The aim is to find the share of Al replaced by Si at which ScAlN2 (P3m1) has a lattice parameter c of 5.163 Å, to within 0.003 Å. Calculations use MACE-MPA-0+D3(BJ) in MACE 0.3.16. Runs are possible only at 0, 11.11, 16.67 and 25 %, so the answer is limited to these settings.

A first run at 25 % yields 5.184 Å.

Run one was made at the edge of the available settings. Its value was too high, which leaves settings on one side only. Setting 16.67 % comes next and gives 5.177 Å.

A linear estimate from the last two runs puts the target near 0.0 %. We run at 0 %, the closest available setting, and obtain 5.154 Å.

A straight line through the last two runs reaches the target at about 6.5 %. The nearest available setting is 11.11 %, which gives 5.171 Å.

Neither 0 % nor 11.11 % meets the tolerance, although the target of 5.163 Å lies between their results and the two settings are neighbours. The closest result is 5.171 Å, from 11.11 %. Drawing a straight line between both results gives about 5.9 % for the target.